We search 11 sheets that contain oxygen for an energy above the bulk of 0.729 J/m², within 0.020 J/m². Candidates are calculated one by one with r2SCAN+rVV10 in VASP 6.6.1.

Earlier calculations give the layer spacing of each candidate:

| candidate | form | layer spacing (Å) |
|---|---|---|
| B2O3 | 3 layers | 2.9654 |
| SnPHO3 | 2 layers | 6.0830 |
| CoH2O2 | 3 layers | 4.5500 |
| SnPbO2 | 2 layers | 5.0697 |
| SnPb3O4 | 2 layers | 5.0682 |
| Tl2O | 4 layers | 6.4033 |
| NiH2O2 | 4 layers | 4.4671 |
| HfSnO3 | 2 layers | 6.8300 |
| WMo3O12 | 2 layers | 7.0611 |
| CdH2O2 | 3 layers | 4.5858 |
| NbSn2BiO6 | 2 layers | 6.6732 |

A guide for sheets that contain oxygen: when the layer spacing is larger, the energy above the bulk is mostly lower. Earlier results show this.

First comes CdH2O2, with a result of 0.627 J/m². Since the value is too low, the next candidate has a smaller layer spacing. That is NiH2O2, with 4.4671 Å. Its result is 0.721 J/m². The target was 0.729 J/m², and this crystal meets it. We stop after two runs.